Using HSEsol in the unnamed plane-wave code, we calculate the volume per atom of 9 crystals of the NiAs type one by one until one reaches 18.054 Å³, within 0.400 Å³. The mean atomic mass of each candidate is already known and is listed in the table below.

```
candidate  mean atomic mass (u)
CrP                          41
AuBi                        203
NbS                          62
CuSn                         91
AgSn                        113
InAu                        156
MoP                          63
TaS                         107
NiS                          45
```

To choose among the candidates, we use what earlier results for crystals of the NiAs type show: a higher mean atomic mass mostly comes with a larger volume per atom. The search starts with AgSn, which gives 22.388 Å³. The value is too high. A lower mean atomic mass should help, so MoP (63 u) is next. Its result is 13.877 Å³. A linear estimate from the last two results places the target near a mean atomic mass of 88 u. The closest remaining candidate is CuSn, at 91 u. It gives 18.182 Å³. CuSn meets the target with 18.182 Å³, after three runs.